### Searching crystals that contain aluminium for a wanted effective hole mass

The search runs over 10 crystals that contain aluminium. The target effective hole mass is 1.192 mₑ, within 0.080 mₑ. One candidate at a time gets a PBE calculation in FLEUR. The geometries were fixed in advance. They had been relaxed with PBEsol.

Earlier calculations already give the minimum direct gap for each candidate. The table shows them.

```
candidate            minimum direct gap (eV)
LaLuAl2O6 (R32)                         5.01
ScAl2GaN4 (P-42m)                       3.41
Al3As2P (Imm2)                          1.59
AlIn2AsP2 (I-4m2)                       0.94
AlGa2N3 (I-4m2)                         2.45
Al2Ga2SbAs3 (P-4m2)                     0.73
ScAlO3 (R3m)                            4.50
YAl2InN4 (Pmm2)                         1.30
YAlN2 (R3m)                             2.56
YAl2InN4 (P2/m)                         1.54
```

Earlier results give us a hint for crystals that contain aluminium. Those with a larger minimum direct gap mostly have a larger effective hole mass as well. We let this guide the choice. We calculate Al2Ga2SbAs3 first and get 0.136 mₑ. That is too low. So we want a crystal whose minimum direct gap is larger. We take YAlN2, with a minimum direct gap of 2.56 eV. It gives 2.275 mₑ. The last two results define a straight line. That line reaches the target near a minimum direct gap of 1.63 eV. So we take Al3As2P, at 1.59 eV, and get 0.278 mₑ. Draw a straight line through the last two results. It puts the target at a minimum direct gap of about 2.03 eV. Of the crystals left, AlGa2N3 comes nearest, at 2.45 eV. It gives 0.470 mₑ. Look at the window first. By our rule and the results, the minimum direct gap we want sits between 2.45 eV and 2.56 eV. Now look at what is left to try. Nothing untried lands between those two values. The nearest result came from AlGa2N3, with 0.470 mₑ.